**Searching aluminium-doped crystals that contain oxygen for a target substitution energy**

To find which of 9 aluminium-doped crystals that contain oxygen reaches a substitution energy of -4.986 eV within 0.200 eV, the candidates are calculated in turn with PET-OMAD-S in UPET 0.3.1. For each candidate, the change in volume per atom is already known from previous calculations and is listed below.

```
candidate  crystal structure                      defect  change in volume (%)
MgZn5O6                   R3  Al-doped, cell of 48 atoms                -0.233
PbO2                    Pnma  Al-doped, cell of 24 atoms                -2.836
SiGeO4                  Cmmm  Al-doped, cell of 24 atoms                 2.001
Mg2Zn5O7                 R3m  Al-doped, cell of 42 atoms                -0.216
IrO2                P4_2/mnm  Al-doped, cell of 24 atoms                -1.683
Ga4GeO8                 C2/m  Al-doped, cell of 26 atoms                -1.444
Mg3Zn2O5                C2/m  Al-doped, cell of 30 atoms                -0.040
Rh3IrO8                 C2/m  Al-doped, cell of 24 atoms                -1.483
SiO2                P4_2/mnm  Al-doped, cell of 24 atoms                 1.923
```

Among aluminium-doped crystals that contain oxygen, a larger change in volume per atom has mostly gone with a higher substitution energy in earlier results. This trend guides the choice of candidates. The first calculation is for Al-doped MgZn5O6. Its substitution energy comes out as -3.034 eV. The last result exceeds the target, so Al-doped Rh3IrO8 is calculated next, with a smaller change in volume per atom of -1.483 %. It gives -4.917 eV. The search is complete after two runs, because this crystal matches the target within the tolerance.